Calculations with r2SCAN, performed with the unnamed code, are used to establish at which biaxial strain in the (10-10) plane the maximum zone-centre phonon frequency without LO shift of GaCuO2 (R-3m) comes to 715 cm⁻¹ within 2 cm⁻¹. The settings open to calculation are restricted to -0.5, 0, +0.5 and +1 %.

The starting point is 0 %, for which 726 cm⁻¹ is found.

This value is too high. Since a single run does not show in which direction to proceed, a second run is made at -0.5 %. It gives 736 cm⁻¹.

From a straight line through the two most recent results, the target is expected at about +0.55 %. At +0.5 %, the closest setting available, 716 cm⁻¹ is obtained.

The deviation from the target of 715 cm⁻¹ is within the tolerance, so the search stops here, after three runs in all.